The question here is which of 11 crystals with the wurtzite structure has a lattice thermal conductivity at 300 K of 54.19 W/(m K), to within 10.00 W/(m K). We calculate the lattice thermal conductivity at 300 K for one candidate at a time with PBEsol in GPAW. From previous calculations, the transverse speed of sound of each candidate is as follows.

| candidate | transverse speed of sound (km/s) |
|---|---|
| CdTe | 1.55 |
| ZnSe | 2.30 |
| ZnTe | 2.04 |
| InP | 2.59 |
| MgSe | 2.10 |
| SiC | 7.56 |
| AlN | 6.03 |
| MgS | 2.92 |
| BeTe | 2.80 |
| ZnO | 2.64 |
| GeC | 5.08 |

The choice is guided by earlier results for crystals with the wurtzite structure, in which candidates with a higher transverse speed of sound mostly have a higher lattice thermal conductivity at 300 K.

We start with ZnSe, which gives 16.63 W/(m K). Too low, then, so we look for a higher transverse speed of sound and pick BeTe (2.80 km/s). The result is 68.10 W/(m K). The last two results, taken on a straight line, reach the target at a transverse speed of sound of approximately 2.66 km/s. The candidate closest to this value is ZnO (2.64 km/s), for which the result is 49.49 W/(m K). That matches the target of 54.19 W/(m K), and the search stops after three runs.